The density of crystals of space group Fmmm and the choice of a crystal

The task is to find which of 11 crystals of space group Fmmm has a density of 7.10 g/cm³, within 0.40 g/cm³. The density is calculated with rev-vdW-DF2 in CP2K 2026.2, one candidate at a time. The mean atomic mass is already known for all candidates. It is listed in the following table.

```
candidate    mean atomic mass (u)
Cs2Pd2PtSe4                   110
Cs2PdPt2Se4                   120
TaMo2                         124
AlW2                          132
C                              12
WMo2                          125
TiW2                          139
NbW2                          154
TaW2                          183
Cs2Pd3Se4                     100
Cs2Pt3Se4                     130
```

The choice is guided by what earlier results show for crystals of space group Fmmm: a higher mean atomic mass usually comes with a higher density.

First we calculate WMo2, which gives 13.15 g/cm³. The result lies above the target. We therefore turn to a crystal with a lower mean atomic mass, namely Cs2Pd3Se4 (100 u), and obtain 5.71 g/cm³. The two latest results, taken on a straight line, point to a mean atomic mass of roughly 105 u. We choose Cs2Pd2PtSe4, whose mean atomic mass of 110 u is the nearest remaining, and obtain 6.26 g/cm³. Since the value is too low, the next candidate is Cs2PdPt2Se4, with a higher mean atomic mass of 120 u. Its result is 6.78 g/cm³. This crystal is therefore the one we were looking for.